Here the task is to pick, out of 15 films that contain lithium, one whose band gap is 1.689 eV, within 0.200 eV. Each candidate is run separately with PBEsol in VASP. Here is the mean nearest-neighbour distance for each candidate, taken from earlier calculations:

```
candidate           crystal structure                     film  mean nearest-neighbour distance (Å)
LiAgF2(11-20)                P6_3/mmc                    7.3 Å                               2.0218
LiAg2(001)                       P2/m                   20.7 Å                               2.7587
Li2CdGe2Sn(11-20)                 R3m                    6.7 Å                               2.6902
LiSbTe2(10-10)                  P-3m1                    7.4 Å                               2.8436
Li2TaNbO6(010)                   Amm2                   13.1 Å                               1.8862
LiLaSb2(100)                   P4/nmm                    6.5 Å                               2.8835
LiI(110)                            –  10 Å, Li at the surface                               2.8335
Na2LiTe3(100)                    Cmcm                    7.0 Å                               2.9707
LiAgTe(110)              half-Heusler                    9.2 Å                               2.7525
Li3Al2Ga2In(110)                    –   9 Å, In at the surface                               2.6758
LiNbO3(0001)                      R-3                    9.4 Å                               1.9152
Li4TaAlO6(010)                   Amm2                   10.3 Å                               1.8574
LiBO2(010)                     P2_1/c                    4.4 Å                               1.4048
Li10Cd5Ag3Au2(100)                  –  11 Å, Au at the surface                               2.7203
LiPd2Ge(110)                  Heusler                   10.6 Å                               2.5448
```

Among films that contain lithium, a larger mean nearest-neighbour distance mostly goes with a smaller band gap, at least in earlier results. That is a useful guide here. The first candidate is Li3Al2Ga2In(110), and its band gap comes out as 0.000 eV. That is too low, so a crystal with a smaller mean nearest-neighbour distance comes next: LiAgF2(11-20), whose mean nearest-neighbour distance is 2.0218 Å. It gives 1.717 eV. Close enough: this is the crystal that was wanted.